For TiNb2MoN4 (P3m1), I searched for the biaxial strain in the (11-20) plane that sets its in-plane stress to 3.18 GPa, within 0.70 GPa, using PBEsol in SIESTA. I could only run the calculations at -1, -0.5, +0.5 and +1 %, so the answer has to come from those settings.

I started at -0.5 % and got -3.33 GPa. So far the value was too low. It is well established that more stretching needs more tensile stress, so the next setting to try was +1 %, and it gave 7.02 GPa. By a straight line through the last two points, the target should lie around +0.44 %. At +0.5 %, the nearest setting, the result is 3.66 GPa. That is close enough to the target of 3.18 GPa, so the search ends after three runs.

The following table collects each of the runs mentioned so far, from first to last.

\begin{tabular}{lr}
\hline
strain (\%) & in-plane stress (GPa) \\
\hline
-0.5 & -3.33 \\
1 & 7.02 \\
0.5 & 3.66 \\
\hline
\end{tabular}